### Matching a target band gap within a set of crystals of space group C2/m

Which of 13 crystals of space group C2/m has a band gap of 0.62 eV, within 0.10 eV? Candidates were calculated one after another with LDA (VWN) in FLEUR. For the geometries, we relied on an earlier relaxation with PBE+D3(BJ). The mean atomic mass of each candidate is already known and listed below.

\begin{tabular}{lr}
\hline
candidate & mean atomic mass (u) \\
\hline
ZrSnSe4 & 88 \\
ZrHfS4 & 66 \\
AuBiCl4 & 91 \\
PtSnTe4 & 137 \\
PtSeS & 102 \\
TaTe2 & 145 \\
Mo2SeS3 & 61 \\
InCuBr4 & 83 \\
CaCdCl4 & 49 \\
ZnCdCl4 & 53 \\
TaPtSe4 & 115 \\
InAgCl4 & 61 \\
CuCl2 & 45 \\
\hline
\end{tabular}

Earlier results for crystals of space group C2/m show that those with a higher mean atomic mass mostly have a smaller band gap, and this trend guided the choice of candidates. The first candidate, CaCdCl4, gives a band gap of 3.45 eV. Being too high, the value calls for a higher mean atomic mass. For PtSnTe4, with 137 u, the result is 0.00 eV. From the last two results, a straight line meets the target at a mean atomic mass of roughly 121 u. Among those left, TaPtSe4 is nearest with 115 u, and its result is 0.00 eV. Being too low, the value calls for a lower mean atomic mass. For PtSeS, with 102 u, the result is 0.00 eV. With the value below the target, we turned to ZrSnSe4, whose mean atomic mass is lower at 88 u, giving 0.00 eV. The result falls short of the target. Moving to a lower mean atomic mass, we calculated ZrHfS4 (66 u) and obtained 0.58 eV. The search among crystals stopped here, with the sought crystal identified after six runs.